The mean nearest-neighbour distance of SiC (wurtzite) is to reach 1.8757 Å within 0.0009 Å. The strain along [11-20] under uniaxial stress needed is found by calculations with PET-OMat-S in UPET 0.3.1. Only the settings -2.25, -1.5, -0.75 and 0 % are available for runs.

At 0 % the value is 1.8931 Å. The value so far is too high. Since stretching a crystal usually moves its atoms apart, the next setting is -0.75 %, which gives 1.8870 Å.

A straight line through the last two results points to about -2.14 %. The nearest setting, -2.25 %, gives 1.8754 Å. That matches 1.8757 Å within tolerance, and the search stops here, after three runs.